**Which biaxial strain in the (0001) plane gives Al4Se3S (P3m1) the volume per atom we want**

The question is at which biaxial strain in the (0001) plane the volume per atom of Al4Se3S (P3m1) reaches 24.2 Å³, within 0.1 Å³. I answer it with MACE-MPA-0+D3(BJ) calculations in MACE. The available runs cover -3, -1.5, 0, +1.5 and +3 %, with nothing in between.

At 0 %, the first run comes out at 23.7 Å³.

The value so far is too low. Since stretching a crystal usually gives it more volume, I move to +1.5 %, which gives 24.2 Å³. With 24.2 Å³ at +1.5 %, the target is met after two runs.